From a set of 15 point defects in crystals that contain germanium, a crystal with a maximum gap near the Fermi level of 3.7 eV (tolerance 0.1 eV) is sought. The calculations are carried out with r2SCAN in GPAW 26.7.0, for one candidate at a time. Earlier calculations provide the distance to the site's neighbours for every candidate, as given in the following table.

| candidate | crystal structure | defect | mean distance to neighbours (Å) |
|---|---|---|---|
| Mg4Si2GeSnN8 | P1 | Sb-doped, cell of 32 atoms | 2.0735 |
| SiGe | P-3m1 | Al-doped, cell of 32 atoms | 2.4365 |
| Si6GeC5 | P31m | P-doped, cell of 36 atoms | 2.0398 |
| GeC | P3m1 | N-doped, cell of 30 atoms | 2.0122 |
| ZrHfGe2O8 | I-4 | In-doped, cell of 24 atoms | 2.0312 |
| AlGeP | P3m1 | Pb-doped, cell of 24 atoms | 2.6043 |
| Si2GeN4 | P2_1/m | O-doped, cell of 28 atoms | 1.8198 |
| SiGe7 | P3m1 | Al-doped, cell of 32 atoms | 2.4524 |
| Si7Ge | Pm | 3.57% P | 2.3537 |
| Si3Ge | P-4m2 | Ga-doped, cell of 32 atoms | 2.4039 |
| BeCdGe2P4 | I-4 | Hg-doped, cell of 40 atoms | 2.5050 |
| Mg2SiGeN4 | Pc | S-doped, cell of 32 atoms | 2.3022 |
| Si2GeSnO8 | Pm | 12.5% F | 2.1862 |
| ZrGeO4 | Pmn2_1 | Ta-doped, cell of 24 atoms | 2.0032 |
| GeTe | R3m | Ga-doped, cell of 32 atoms | 3.0285 |

In earlier results for point defects in crystals that contain germanium, those with a larger distance to the site's neighbours have, for the most part, a smaller maximum gap near the Fermi level. The selection of candidates takes this into account.

Calculated first, Si7Ge with 3.57% P gives a maximum gap near the Fermi level of 0.4 eV.

Too low. The search turns to O-doped Si2GeN4, whose distance to the site's neighbours of 1.8198 Å is smaller, and finds 3.7 eV.

With this result inside the tolerance, the crystal sought has been found after two runs.